The density of GeC (P3m1) as a function of biaxial strain in the (0001) plane

For GeC (P3m1), we seek the biaxial strain in the (0001) plane at which the density comes to 5.57 g/cm³ within 0.02 g/cm³, using rev-vdW-DF2 calculations in VASP 6.6.1. Calculations are available only at -3, -2, -1 and 0 %, so the answer must be chosen from these settings.

The search begins at -2 % with a value of 5.68 g/cm³. Because stretching a crystal usually lowers its density, a value that is too high calls for a move to -1 %. That setting gives 5.57 g/cm³. The result is within the tolerance, which ends the search after two runs.